We search 9 crystals that contain sulfur for one with a band gap of 0.37 eV, within 0.06 eV. Each candidate is calculated separately with vdW-DF-cx in SIESTA 5.4.2. All crystal structures had been relaxed with r2SCAN before these calculations.

Known values of the mean atomic mass for the candidates:

| candidate | mean atomic mass (u) |
|---|---|
| CsAgMoS4 (F-43m) | 66.4 |
| CsCuMoS4 (F-43m) | 60.1 |
| Mg2Zn3SeS4 (I-4m2) | 45.2 |
| LiTaS3 (R3c) | 56.8 |
| Pb7Te3Se3S (Cm) | 150.2 |
| CsInMoS4 (F-43m) | 67.4 |
| ReMoTe2S2 (Imm2) | 100.2 |
| Ge7Te3Se3S (Cm) | 82.9 |
| CuAgS (Cmcm) | 67.8 |

Earlier results show a trend for crystals that contain sulfur. A higher mean atomic mass usually comes with a smaller band gap. We choose candidates with this in mind.

First candidate: CsInMoS4, with 1.02 eV.

Too high. Next is ReMoTe2S2, whose mean atomic mass is higher, at 100.2 u. The result is 0.00 eV.

A straight line through the last two results puts the target at a mean atomic mass of about 88.3 u. Of the remaining crystals, Ge7Te3Se3S comes nearest (82.9 u). It gives 0.39 eV.

This is the crystal we wanted. We stop here.